**Search among films that contain aluminium for a given band gap**

I am looking for a crystal among 10 films that contain aluminium whose band gap is 1.90 eV, give or take 0.08 eV. Each candidate is calculated separately with PBEsol in VASP.

The table below lists the mean nearest-neighbour distance of each candidate from earlier calculations.

\begin{tabular}{lrrr}
\hline
candidate & crystal structure & film & mean nearest-neighbour distance (Å) \\
\hline
AlGa2N3(11-20) & P3m1 & 6.3 Å & 1.86 \\
AlBAsN(11-20) & R3m & 4.9 Å & 1.71 \\
AlGa4P5(11-20) & R3m & 5.8 Å & 2.34 \\
TiTaAl3Co(010) & Amm2 & 5.6 Å & 2.55 \\
Al2GaInS6(010) & Cm & 5.5 Å & 2.25 \\
NaLiAl2O4(010) & C2/m & 7.1 Å & 1.91 \\
Mn2AlAu(110) & Pmmm & 4.5 Å & 2.64 \\
Al4Ni3(001) & C2/m & 13.6 Å & 2.38 \\
AlCu2Ag2(11-20) & R3m & 5.6 Å & 2.51 \\
Al2Pt3Ge(001) & – & 7 Å, Ge at the surface & 2.53 \\
\hline
\end{tabular}

Earlier results for films that contain aluminium show that those with a larger mean nearest-neighbour distance mostly have a smaller band gap. This relation guides the choice among the candidates.

I began with Al4Ni3(001). Its band gap comes out as 0.00 eV. Since the result is below the target, I picked a crystal with a smaller mean nearest-neighbour distance: AlGa2N3(11-20), at 1.86 Å. It gives 1.90 eV. The result meets the target value 1.90 eV, so this is the crystal I was looking for.